The target is a mean nearest-neighbour distance of 2.35 Å for Bi2SeO2 (I4/mmm), to within 0.01 Å. The setting varied is share of Bi replaced by Sc, and each run uses PBE in the unnamed code. Calculations are available only at the following settings: 0, 25, 50, 75 and 100 %.

Starting at 100 % yields 2.29 Å. Too low a value at the very first setting, which lies at one end of the range, leaves settings on one side only. Of these, 75 % is tried next and gives 2.31 Å.

A straight line through the last two runs reaches the target at about 25 %. The nearest available setting is 25 %, which gives 2.39 Å. Drawing a straight line through the two latest results puts the target near 50 %. At 50 %, the nearest setting, the result is 2.35 Å. That result meets the target of 2.35 Å within the tolerance, so no further runs are needed.